**A target density of states near the Fermi level among crystals that contain iron**

Problem: which of 10 crystals that contain iron has a density of states near the Fermi level of 0.561 states/eV per atom, within 0.020 states/eV per atom? The density of states near the Fermi level is calculated with optB88-vdW in VASP, one candidate at a time. The structures used here are those relaxed with PBE. The table below gives the known mean atomic mass of each candidate.

```
candidate  structure  mean atomic mass (u)
MnFe2Co         Imm2                 56.39
Fe5Ni           Cmmm                 56.32
Fe2NiPt         P2/m                 91.37
FeCo3Ni4        P2/m                 58.43
FeNiH4          Cmmm                 19.76
LaYFe2O6      P4/mmm                 43.55
FeNiB           Fmmm                 41.78
Fe3NiB4           Pm                 33.68
CaLaFe2O6      Fm-3m                 38.67
FeNi            P4mm                 57.27
```

Within crystals that contain iron, earlier results show that candidates with a higher mean atomic mass mostly have a higher density of states near the Fermi level. The next candidate is chosen accordingly.

The search begins with Fe2NiPt, which gives 0.905 states/eV per atom. Since the value exceeds the target, we move to a lower mean atomic mass and take FeCo3Ni4, whose mean atomic mass is 58.43 u. The result is 1.134 states/eV per atom. The rule of thumb fails for FeCo3Ni4, whose result moved away from the target. So the mean atomic mass is not sufficient as a guide, and the search proceeds. Since the value exceeds the target, we move to a lower mean atomic mass and take FeNiH4, whose mean atomic mass is 19.76 u. The result is 0.553 states/eV per atom. This crystal meets the target 0.561 states/eV per atom within the tolerance, so it is the one sought. The search ends after three runs.